We look for the share of Hf replaced by W that gives HfC (rock salt) a density of states near the Fermi level of 0.23 states/eV per atom, to within 0.01 states/eV per atom. Each run is a PBEsol calculation in GPAW. Each run must use one of the listed settings. These are 0, 6.25, 12.5 and 25 %.

The search begins at 6.25 %, with a result of 0.19 states/eV per atom.

This falls short of the target. A single point cannot show the way. At 25 %, the second run gives 0.29 states/eV per atom.

A straight line through the last two runs reaches the target near 13.8 %. The closest available setting is 12.5 %. It gives 0.23 states/eV per atom.

It meets the tolerance. In total the search took three runs.